Calculations with SIESTA 5.4.2 at the revPBE level were used to find the thickness of a film with (10-11) faces for which the band gap of CdTiO3 (R-3) lies within 0.02 eV of 2.46 eV. The structures used here had previously been relaxed with PBEsol. I could run the calculations only at the following settings: 4.3, 8.7, 13 and 17.3 Å.

My first calculation was made at 17.3 Å and gave 2.89 eV. Since the first result, taken at the outermost setting, was too high, only one direction was left to explore. The next run used 13 Å and returned 2.88 eV. Going further in the same direction, to 8.7 Å, gave 2.77 eV. Since the value moved toward the target but fell short, I went further, to 4.3 Å, and obtained 2.47 eV. With this value inside the tolerance, I ended the search, having made four runs.